**Which of the crystals of space group Pm-3m meets a set Debye temperature**

This search looked for a Debye temperature of 394.0 K, within 5.0 K, among 8 crystals of space group Pm-3m. The Debye temperature was computed candidate by candidate with vdW-DF-cx in SIESTA 5.4.2. Values of mean nearest-neighbour distance for all candidates were available from earlier calculations and are tabulated below.

| candidate | mean nearest-neighbour distance (Å) |
|---|---|
| S | 2.574 |
| Li4H3I | 2.544 |
| Li4HI3 | 2.906 |
| Na4Br3F | 2.904 |
| Ca3PbO | 2.607 |
| Na4BrF3 | 2.610 |
| Sr3PbO | 2.777 |
| Ba3PbO | 2.945 |

Earlier data on crystals of space group Pm-3m linked a larger mean nearest-neighbour distance with a lower Debye temperature in most cases. This relation, limited to crystals of space group Pm-3m, directed the search.

For Na4BrF3, the first candidate, the result was 343.4 K. Below target, so the search moved to a smaller mean nearest-neighbour distance: Li4H3I (2.544 Å) gave 396.0 K. It matched 394.0 K within the tolerance, which identified it as the crystal looked for. The search took two runs.